Screening crystals of four elements for a target maximum zone-centre phonon frequency without LO shift

To find which of 10 crystals of four elements has a maximum zone-centre phonon frequency without LO shift of 349.68 cm⁻¹ within 8.00 cm⁻¹, I calculated the maximum zone-centre phonon frequency without LO shift for one candidate at a time with PET-OMat-S in UPET.

Earlier calculations give the following mean nearest-neighbour distances for the candidates:

```
candidate	mean nearest-neighbour distance (Å)
Ag2AuPdSn2 (P4/nmm)	2.80
NiPdRuSi6 (Imm2)	2.39
BaInCuH6 (F-43m)	1.95
Pt2IrMo3Si3 (P3m1)	2.51
NiPdPtSi (Pmc2_1)	2.36
SnPb4Se2S3 (I4mm)	2.94
KEuCu5Pd5 (Cmm2)	2.63
ZrHf4Ta3Si8 (Pmm2)	2.66
Zn3Pb5SeS7 (P3m1)	2.59
LuHfNbAl (Pmm2)	3.01
```

For crystals of four elements, previous results suggest that the mean nearest-neighbour distance and the maximum zone-centre phonon frequency without LO shift tend to move in opposite directions. So a candidate with a larger mean nearest-neighbour distance is likely to have a lower maximum zone-centre phonon frequency without LO shift.

First up is Zn3Pb5SeS7, with a maximum zone-centre phonon frequency without LO shift of 287.64 cm⁻¹. We are below the target, so I chose Pt2IrMo3Si3, which has a smaller mean nearest-neighbour distance (2.51 Å). The calculation gives 344.38 cm⁻¹. So this crystal is the one, found after two runs.